# Finding a given ionisation energy among films with (11-20) faces

The ionisation energy of 12 films with (11-20) faces is calculated one by one with PBE+D3(BJ) (SIESTA 5.4.2) until one reaches 5.735 eV within 0.100 eV.

Earlier calculations give the following band gap for the candidates.

| candidate | crystal structure | film | band gap (eV) |
|---|---|---|---|
| ZnSe(11-20) | wurtzite | 11.9 Å | 2.1 |
| Cd2SeS(11-20) | P3m1 | 8.6 Å | 1.9 |
| Li3As(11-20) | P6/mmm | 4.5 Å | 1.2 |
| AlInBiSb(11-20) | R3m | 4.6 Å | 1.0 |
| Ag2BrCl(11-20) | R-3m | 7.9 Å | 1.3 |
| GaInSb2(11-20) | P3m1 | 8.9 Å | 1.0 |
| AlGaSbAs(11-20) | P3m1 | 6.3 Å | 0.6 |
| In2AsP(11-20) | R3m | 8.6 Å | 1.1 |
| KCaCO3F(11-20) | P-6m2 | 10.2 Å | 4.4 |
| MgCdSeS(11-20) | P3m1 | 8.3 Å | 2.5 |
| CdSe(11-20) | wurtzite | 6.4 Å | 1.9 |
| CsRbH2(11-20) | R-3m | 6.6 Å | 1.9 |

For films with (11-20) faces, earlier results give a trend: where the band gap is larger, the ionisation energy is mostly higher. The choice of candidates follows this.

First candidate: AlInBiSb(11-20). Ionisation energy: 4.486 eV. Below target, so larger band gap next: ZnSe(11-20), band gap 2.1 eV, gives 5.776 eV. That meets the target of 5.735 eV, so this crystal is the one looked for. Stopped after two runs.